Searching crystals that contain magnesium for a target formation energy

Which of these 14 crystals that contain magnesium has a formation energy of -0.7107 eV/atom, within 0.1000 eV/atom? I calculate the formation energy one candidate at a time, with SevenNet-l3i5 in SevenNet 0.13.0. From previous calculations, the candidates have the following volumes per atom:

| candidate | volume per atom (Å³) |
|---|---|
| MgZn3S4 (Pm-3m) | 17.09 |
| MgZnCd4O6 (Cm) | 15.32 |
| Mg3CdCu2Te6 (Pm) | 32.00 |
| Mg2Al5 (I4/mmm) | 18.04 |
| MgZnHg2Se4 (C2) | 28.04 |
| Sr2MgB2O6 (C2/m) | 11.72 |
| LaMg2PO2 (I4/mmm) | 16.67 |
| MgZn2Cd2Te5 (Imm2) | 33.20 |
| Mg3ZnF8 (Imm2) | 11.54 |
| MgSiO3 (R-3) | 9.06 |
| K2Mg2SbAs (Imma) | 30.46 |
| MgGeN2 (R-3m) | 9.79 |
| Mg3Ru2 (P4_132) | 16.87 |
| Mg4Si2GeSnO12 (P1) | 12.35 |

My choice follows earlier results for crystals that contain magnesium, in which the formation energy is mostly higher where the volume per atom is larger. First candidate: Mg4Si2GeSnO12. Result: -2.3838 eV/atom. That is below the target. Next is MgZnHg2Se4, with a larger volume per atom of 28.04 Å³. Result: -0.5697 eV/atom. Too high. Moving to a smaller volume per atom, the next choice is Mg2Al5 (18.04 Å³), which yields 0.0066 eV/atom. The rule of thumb fails for Mg2Al5: its result moved away from the target. The volume per atom alone is not enough. I continue. Since the value is too high, MgZnCd4O6 is tried next, having a smaller volume per atom of 15.32 Å³. It yields -1.3494 eV/atom. A straight line through the last two results puts the target at a volume per atom of about 16.60 Å³. Of those left, LaMg2PO2 comes nearest, at 16.67 Å³. It gives -2.0704 eV/atom. LaMg2PO2 went the wrong way, contrary to the rule of thumb. The volume per atom does not decide everything. The search goes on. Since the result is below the target, I moved to a larger volume per atom and took MgZn3S4 (17.09 Å³), which gave -0.7314 eV/atom. That is the crystal sought. I needed six runs to find it.